To find the strain along [11-20] under uniaxial stress at which SnS2 (CdI2 type) has a maximum zone-centre phonon frequency without LO shift of 337.45 cm⁻¹ (within 0.50 cm⁻¹), I ran PBE+D3(BJ) calculations in ABINIT 10.8.3. Only -3, -2, -1 and 0 % are available as settings for the runs.

At 0 %, the first calculation gives 331.32 cm⁻¹.

The first result, taken at the outermost setting, was under the target. The search can only move one way from there, so -1 % followed, giving 334.27 cm⁻¹.

A linear estimate from the last two points puts the target near -2.1 %. The closest setting that can be run is -2 %, and it gives 337.50 cm⁻¹.

The value is acceptably close to 337.45 cm⁻¹, so no further runs are needed.